Calculations with PBE in VASP are used to find, among 10 crystals that contain copper, a crystal whose maximum zone-centre phonon frequency without LO shift equals 313 cm⁻¹ to within 10 cm⁻¹. Only one candidate is calculated at a time.

The candidates are listed below together with their mean nearest-neighbour distance, taken from earlier calculations.

```
candidate                  mean nearest-neighbour distance (Å)
ScCuS2 (P3m1)                                            2.360
TaAlCoCu (P4mm)                                          2.532
BaCuF3 (cubic perovskite)                                2.317
Co2Cu (I4/mmm)                                           2.448
MnCu3 (Cu3Au type)                                       2.620
BaSrCuO3 (C2/m)                                          2.199
LaCuO2 (R-3m)                                            1.979
InCu (P4/mmm)                                            2.876
BaCu2PCl (I4mm)                                          2.634
Al3NiCu2 (P-3m1)                                         2.532
```

Among crystals that contain copper, earlier results indicate that the maximum zone-centre phonon frequency without LO shift is mostly lower where the mean nearest-neighbour distance is larger. This trend was used in selecting candidates.

The first candidate is InCu, for which a maximum zone-centre phonon frequency without LO shift of 134 cm⁻¹ is obtained. A crystal with a smaller mean nearest-neighbour distance is required because the result lies below the target. TaAlCoCu, with a mean nearest-neighbour distance of 2.532 Å, is calculated next and gives 311 cm⁻¹. This crystal is thus the one sought, and no further candidates were calculated. In total, two runs were made.